Setting the mean nearest-neighbour distance of CsW2O6 (Fd-3m) through the biaxial strain in the (001) plane

This section determines, by calculation with PET-OMat-S in UPET, the biaxial strain in the (001) plane that gives CsW2O6 (Fd-3m) a mean nearest-neighbour distance of 2.092 Å to within 0.001 Å. At settings other than -2, -1, 0, +1 and +2 %, no runs could be done.

A first run is made at 0 %. It gives 2.115 Å. It is known that stretching a crystal usually moves its atoms apart. With the current value too high, the search therefore moves to -1 %, where the result is 2.103 Å.

A straight line through the last two runs reaches the target at about -1.9 %. The nearest available setting is -2 %, which gives 2.092 Å. The deviation from the target is now within the tolerance, and the search is concluded.

Each of the runs discussed above appears in the table below, in order of execution.

| strain (%) | mean nearest-neighbour distance (Å) |
|---|---|
| 0 | 2.115 |
| -1 | 2.103 |
| -2 | 2.092 |